Which of these 15 crystals of space group P4/mmm has a bulk modulus of 139.33 GPa, within 9.00 GPa? We calculate the bulk modulus one candidate at a time, using PBEsol in the unnamed code. Earlier calculations give the volume per atom of each candidate:

```json
[
  {"candidate": "Ba2TaInO6", "volume per atom (Å³)": 14.236},
  {"candidate": "Pt2WMo", "volume per atom (Å³)": 15.009},
  {"candidate": "TiAlC2", "volume per atom (Å³)": 9.825},
  {"candidate": "MgTaPt2", "volume per atom (Å³)": 15.655},
  {"candidate": "Sn2SeS", "volume per atom (Å³)": 25.066},
  {"candidate": "InCu2Au", "volume per atom (Å³)": 15.039},
  {"candidate": "TiTaVAl5", "volume per atom (Å³)": 15.334},
  {"candidate": "In6Rh", "volume per atom (Å³)": 23.373},
  {"candidate": "Mg2TaPt3", "volume per atom (Å³)": 15.560},
  {"candidate": "HfVSiC", "volume per atom (Å³)": 13.802},
  {"candidate": "In2Co", "volume per atom (Å³)": 18.832},
  {"candidate": "Al2NiRu", "volume per atom (Å³)": 12.522},
  {"candidate": "Ba2FeHgS4", "volume per atom (Å³)": 27.286},
  {"candidate": "Ti5Ni3", "volume per atom (Å³)": 13.915},
  {"candidate": "TaRu3Si2", "volume per atom (Å³)": 13.319}
]
```

For crystals of space group P4/mmm, earlier results show a trend: those with a larger volume per atom mostly have a lower bulk modulus. The search uses this.

The first run is on TiAlC2. It gives 226.20 GPa. The result is above target. We move to a larger volume per atom and pick TiTaVAl5 (15.334 Å³). Result: 131.36 GPa. The target was 139.33 GPa. This crystal meets it, so the search stops.